This search targets a band gap of 2.330 eV (within 0.020 eV) for ZnBeTeSe (Pmm2) by varying the biaxial strain in the (010) plane. All runs use DD-r2SCANH+SOC in the unnamed code. Before these calculations, I relaxed the crystal structures with a different method, r2SCAN. The settings available to me were -3, -2, -1 and 0 %, and I have no results in between.

I begin at −3 %, where I find 2.159 eV. I began at an extreme of the setting range and obtained a value below the target. That left settings on one side only, and I continued with −2 %, which yielded 2.328 eV. The result agrees with 2.330 eV within the tolerance, which concluded the search. In total I made two runs.